### Biaxial strain in the (11-20) plane required for a given band gap of BaMnO3 (P6_3/mmc)

Problem: find the biaxial strain in the (11-20) plane at which the band gap of BaMnO3 (P6_3/mmc) reaches 0.33 eV within 0.02 eV. The band gap is calculated with PBEsol in VASP. The set of permitted settings is restricted to -3, 0, +1.5 and +3 %.

Run 1: at 0 %, result 0.21 eV. Since the result lies below the target and one run fixes no direction, a further run is made at +1.5 %. It yields 0.32 eV. With this result the target of 0.33 eV is reached within the tolerance, and the search stops.